How the pressure can bring V (bcc) to a wanted change in volume per atom

This part of the report searches for the pressure that gives V (bcc) a change in volume per atom of -1.75 %, within 0.20 %, based on calculations with PBEsol in Quantum ESPRESSO. Only the settings 2.5, 5, 7.5 and 10 GPa were available for the runs.

The search begins at 5 GPa, where the result is -2.42 %. This is too low, and one run alone does not show which way to go, so a second run was made at 10 GPa, which gives -4.59 %. A straight line through the last two runs reaches the target at about 3.5 GPa, so the next run was made at the nearest available setting, 2.5 GPa, which gives -1.24 %. Neither 2.5 GPa nor 5 GPa meets the tolerance, although the target of -1.75 % lies between their results and the two settings are neighbours. The closest result is -1.24 %, from 2.5 GPa. Drawing a straight line between both results gives about 3.6 GPa for the target.